Which of 10 crystals that contain aluminium has a formation energy of -0.6268 eV/atom, within 0.1000 eV/atom? The formation energy is calculated for one candidate at a time with vdW-DF-cx in SIESTA.

Each candidate is listed below with its mean atomic mass, which is already known.

| candidate | mean atomic mass (u) |
|---|---|
| Sc2AlAs3 (P-6m2) | 56.9 |
| ZnAlGaO4 (Imma) | 32.3 |
| LiAlF4 (P-43m) | 18.3 |
| AlIn5Ni2 (P2/m) | 89.8 |
| Al4SiPb (R3m) | 57.2 |
| ScAlIn2N4 (Cmmm) | 44.7 |
| AlAgSe2 (I-42d) | 73.2 |
| Sc2AlInN4 (P4/mmm) | 36.0 |
| Li3Al2GaO6 (C2/m) | 20.0 |
| AlHgSbSe (R3m) | 107.1 |

Within crystals that contain aluminium, the formation energy is mostly higher where the mean atomic mass is higher. Earlier results show this trend. It guides which candidate comes next.

First candidate: LiAlF4, with a formation energy of -3.2950 eV/atom.

Below the target. The search turns to AlIn5Ni2, whose mean atomic mass is 89.8 u, a higher value. Its result is 0.1450 eV/atom.

A linear estimate from the last two results gives a mean atomic mass of about 73.8 u. The closest remaining candidate is AlAgSe2, at 73.2 u. The result is -0.5744 eV/atom.

The search ends with this crystal, after three runs. Its result is within the tolerance.